Using PBEsol in the unnamed plane-wave code, I searched 11 point defects in crystals that contain sulfur for a maximum gap near the Fermi level of 1.010 eV, within 0.090 eV, one calculation at a time.

Before choosing, it helps to look at the distance to the site's neighbours of the candidates, which earlier calculations have already supplied. The table below gathers them.

```json
[
  {"candidate": "MgZn5Te3S3", "crystal structure": "Pm", "defect": "Li-doped, cell of 24 atoms", "mean distance to neighbours (Å)": 2.532},
  {"candidate": "SnS2", "crystal structure": "Fd-3m", "defect": "Li-doped, cell of 24 atoms", "mean distance to neighbours (Å)": 2.620},
  {"candidate": "MgZnCd2S4", "crystal structure": "P3m1", "defect": "B-doped, cell of 32 atoms", "mean distance to neighbours (Å)": 1.969},
  {"candidate": "CdAg2SnSeS3", "crystal structure": "Cm", "defect": "Pb-doped, cell of 32 atoms", "mean distance to neighbours (Å)": 2.836},
  {"candidate": "MgHgS2", "crystal structure": "Cm", "defect": "Zn-doped, cell of 32 atoms", "mean distance to neighbours (Å)": 2.336},
  {"candidate": "CuCSN", "crystal structure": "R3m", "defect": "Se-doped, cell of 32 atoms", "mean distance to neighbours (Å)": 1.815},
  {"candidate": "Mg2Pb4Se3S3", "crystal structure": "Cm", "defect": "As-doped, cell of 24 atoms", "mean distance to neighbours (Å)": 2.925},
  {"candidate": "Mg4TeS3", "crystal structure": "Pm", "defect": "Sb-doped, cell of 32 atoms", "mean distance to neighbours (Å)": 2.771},
  {"candidate": "BaAl2Se2S2", "crystal structure": "Cccm", "defect": "25% As", "mean distance to neighbours (Å)": 2.453},
  {"candidate": "MgS", "crystal structure": "P6_3mc", "defect": "P-doped, cell of 48 atoms", "mean distance to neighbours (Å)": 2.524},
  {"candidate": "CdSO4", "crystal structure": "Pmn2_1", "defect": "H-doped, cell of 24 atoms", "mean distance to neighbours (Å)": 1.564}
]
```

Earlier results offer a useful hint for point defects in crystals that contain sulfur. Those with a larger distance to the site's neighbours mostly have a smaller maximum gap near the Fermi level, so I chose with that in mind.

The search opens with BaAl2Se2S2 with 25% As, whose maximum gap near the Fermi level turns out to be 2.418 eV. The value is too high, so the next candidate has a larger distance to the site's neighbours: As-doped Mg2Pb4Se3S3, at 2.925 Å, giving 0.225 eV. A linear estimate points to a distance to the site's neighbours of roughly 2.756 Å. Among the remaining crystals, Sb-doped Mg4TeS3 is closest at 2.771 Å, and its result is 0.958 eV. This crystal fits the target of 1.010 eV, and I stopped there after three runs.